# A screen of crystals that contain phosphorus for a chosen volume per atom

Using VASP with PBE, we calculate the volume per atom of 12 crystals that contain phosphorus one at a time, until one reaches 15.74 Å³ within 0.50 Å³.

Each candidate's mean atomic mass is known beforehand and given below.

```
candidate          mean atomic mass (u)
NbP (I4_1/amd)                    61.94
MoP (Cmmm)                        63.46
Sn3P2 (R-3m)                      83.62
LiYP (P-6m2)                      42.27
PTe (Pmma)                        79.29
Ga3InP4 (I-42m)                   55.99
BiP3 (Cu3Au type)                 75.48
Si2GeP3 (P4/mmm)                  36.95
PN (Pnma)                         22.49
FeP3 (Cu3Au type)                 37.19
Ga2AsP (P4/nmm)                   61.34
ScB2P3 (R-3m)                     26.58
```

The choice is guided by earlier results for crystals that contain phosphorus: where the mean atomic mass is higher, the volume per atom is mostly larger as well.

Starting from Ga3InP4, the calculated volume per atom is 22.15 Å³. Above target, so we choose a lower mean atomic mass. Si2GeP3 (36.95 u) gives 15.51 Å³. That matches the target of 15.74 Å³, and the search among crystals stops here.